Which of 10 crystals of space group R-3m has a maximum zone-centre phonon frequency without LO shift of 606.7 cm⁻¹, within 10.0 cm⁻¹? To answer this, the maximum zone-centre phonon frequency without LO shift is calculated with MACE-MPA-0 in MACE for one candidate after another. The following table gives the mean nearest-neighbour distance of the candidates, based on earlier calculations.

| candidate | mean nearest-neighbour distance (Å) |
|---|---|
| NiMo | 2.6612 |
| LuYCu6 | 2.5522 |
| GePb4 | 2.8572 |
| Mn2CdFe4Pb | 2.6530 |
| CdSnTe2 | 3.1113 |
| ScMnIn2Ni4 | 2.6086 |
| EuZnS2 | 2.7042 |
| Al5Ni2 | 2.5137 |
| Ta2Al3Pt | 2.6362 |
| InCu3O2 | 1.9442 |

Among crystals of space group R-3m, a larger mean nearest-neighbour distance has mostly gone together with a lower maximum zone-centre phonon frequency without LO shift in earlier results, and the search uses this to choose the next candidate.

First, LuYCu6 is calculated, giving 207.7 cm⁻¹. That is too low. A candidate with a smaller mean nearest-neighbour distance is needed, so InCu3O2 (1.9442 Å) comes next and gives 609.9 cm⁻¹. This is the crystal the search was looking for.